Following the strain normal to the plane of Si2GeC (P-4m2) as the biaxial strain in the (001) plane changes, up to the target value

Here the task is to find which biaxial strain in the (001) plane gives Si2GeC (P-4m2) a strain normal to the plane of -1.276 %, within 0.100 %, and r2SCAN calculations in VASP do the work. Now, runs can be done at -2, -1, +1 and +2 %, but not at any other setting.

Beginning at -2 %, the result is 1.619 %.

The value so far is too high, and since a crystal that is stretched in a plane usually gets thinner across it, the next setting to try is +1 %, which gives -0.657 %.

Drawing a straight line through the last two points puts the target near +1.8 %, so we go to +2 %, the closest available setting, and get -1.300 %.

That is within the tolerance of the target, so the search stops here.